## Target lattice parameter a of ZnSn4Se5 (I4/mmm) by varying the pressure

We searched for the pressure that brings the lattice parameter a of ZnSn4Se5 (I4/mmm) to 4.21 Å within 0.01 Å, using r2SCAN in VASP 6.6.1. No setting other than 0, 1, 2 and 3 GPa can be run.

The first run, at 3 GPa, gives 4.15 Å. Because pressure usually shortens the lattice parameters, a result that is too low points to 1 GPa. That run gives 4.21 Å. That matches 4.21 Å within tolerance, so the search stops here, after two runs.